Among 8 crystals of four elements, which reaches a formation energy of -0.81 eV/atom to within 0.05 eV/atom? Calculations with GPAW at the PBE level, one crystal at a time, decide it. The known mean atomic mass of each candidate:

```
candidate    structure  mean atomic mass (u)
In2Sb2Te5Se         Cm                 119.0
K2Pt4Se3S3          Cm                  99.3
Zr2HfWS8          C2/m                  66.8
Al5CoPt3Ru        Amm2                  88.0
Co2NiSn2S2        C2/m                  68.3
Na3LiBrCl3        Imm2                  32.8
Li4GaAu2Pb         R3m                  87.3
AlBBi2O6        P4/mmm                  55.2
```

Following earlier results for crystals of four elements, in which a higher mean atomic mass mostly came with a higher formation energy, the choice is made accordingly.

First up is Zr2HfWS8: -1.26 eV/atom. Since the value is too low, we pick Al5CoPt3Ru with its higher mean atomic mass (88.0 u) and obtain -0.82 eV/atom. The target, -0.81 eV/atom, is met within tolerance, so the search ends with this crystal after two runs.